Which of 12 crystals that contain gallium has a shear modulus of 32 GPa, within 5 GPa? The shear modulus is calculated with PBEsol in the unnamed plane-wave code, one candidate at a time.

Previous calculations provide the formation energy for all candidates:

\begin{tabular}{lr}
\hline
candidate & formation energy (eV/atom) \\
\hline
Ga3As2P (P3m1) & -0.334 \\
Ti3GaC2 (P6\_3/mmc) & -0.896 \\
ScGaO3 (R-3) & -2.740 \\
AlGa2AsN2 (Imm2) & -0.443 \\
Al4GaN5 (R-3m) & -1.114 \\
Ga3CuP2Se2 (P-4m2) & -0.425 \\
GaIn3Sb4 (Pmm2) & -0.075 \\
AlGa3O6 (R3) & -2.214 \\
AlGa2Co2 (P-3m1) & -0.351 \\
GaBP2 (P3m1) & -0.160 \\
AlGa2InO6 (P-3m1) & -2.045 \\
GaCd3N (Pm-3m) & 0.490 \\
\hline
\end{tabular}

Among crystals that contain gallium, a higher formation energy mostly goes with a lower shear modulus, according to earlier results. The search uses this as a guide. The first calculation, for GaCd3N, gives 14 GPa. Since the value is too low, GaIn3Sb4 is chosen next for its lower formation energy, -0.075 eV/atom. It gives 22 GPa. A linear estimate through the last two points gives a formation energy of about -0.781 eV/atom. The nearest candidate still untried is Ti3GaC2, at -0.896 eV/atom, and it gives 135 GPa. By a linear estimate from the last two results, the target lies near a formation energy of -0.148 eV/atom. The closest candidate left is GaBP2 (-0.160 eV/atom). It gives 73 GPa. No match was found. Judging by the results so far and the rule behind the search, the formation energy of the wanted crystal should lie between -0.160 eV/atom and -0.075 eV/atom. No candidate left to try has a formation energy in that interval. The closest was GaIn3Sb4, at 22 GPa.